## A screen of crystals that contain mercury for a chosen formation energy

Which of 12 crystals that contain mercury has a formation energy of -0.22 eV/atom, within 0.03 eV/atom? We calculate the formation energy one candidate at a time with LDA in GPAW.

For guidance, the known mean atomic mass of every candidate is listed here.

| candidate | structure | mean atomic mass (u) |
|---|---|---|
| ZnHgS2 | P3m1 | 82.5 |
| ZnHg3Te4 | P-4m2 | 147.2 |
| Cu2HgI4 | P-42m | 119.3 |
| MgBeHgS3 | P3m1 | 55.0 |
| Mg5HgTe6 | P3m1 | 90.6 |
| CdHg5Te3S3 | P3m1 | 132.9 |
| HgPd2Sb | Heusler | 133.8 |
| Ag3Hg | Cu3Au type | 131.1 |
| CsHg4As3 | P4/mmm | 145.0 |
| BaHg2P2 | P-3m1 | 120.1 |
| Mn4Hg3Pd | Im-3m | 116.0 |
| ZnHg3Pt3Sn | Pmm2 | 171.4 |

Among crystals that contain mercury, a higher mean atomic mass has mostly gone with a higher formation energy in earlier results, and the search uses this as a guide.

We start with Mg5HgTe6, which gives -0.72 eV/atom. Below target, so we choose a higher mean atomic mass. CdHg5Te3S3 (132.9 u) gives -0.22 eV/atom. The search is therefore over: this crystal meets -0.22 eV/atom.